**Crystals that contain tin: screening for a target transverse speed of sound**

Which of 10 crystals that contain tin has a transverse speed of sound of 1.5 km/s, within 0.1 km/s? We calculate the transverse speed of sound one candidate at a time with PET-MAD-S 1.6 in UPET 0.3.1.

The table shows the mean nearest-neighbour distance of every candidate, taken from earlier calculations.

| candidate | mean nearest-neighbour distance (Å) |
|---|---|
| Ge5SnN8 (I-4) | 1.8519 |
| MgIn2SnAs4 (P1) | 2.6148 |
| SnPb6Se7 (R-3m) | 3.0779 |
| Si11Sn5 (Pm) | 2.4413 |
| Sn6Te2SeS3 (C2/m) | 2.8791 |
| Ca2Sn5Pb (Pmmm) | 3.3403 |
| MgSn2P2 (R-3m) | 2.6839 |
| GeSn2C (P-4m2) | 2.3490 |
| Si5GeSn2 (P3m1) | 2.4546 |
| Cd2Sn2Bi3Sb (C2) | 2.8606 |

Among crystals that contain tin, a larger mean nearest-neighbour distance mostly goes with a lower transverse speed of sound, according to earlier results. The search uses this to pick candidates. We start with MgSn2P2, which gives 2.5 km/s. We are above the target and move to a larger mean nearest-neighbour distance: Ca2Sn5Pb, at 3.3403 Å, yields 1.5 km/s. This crystal meets the criterion, and the search closes.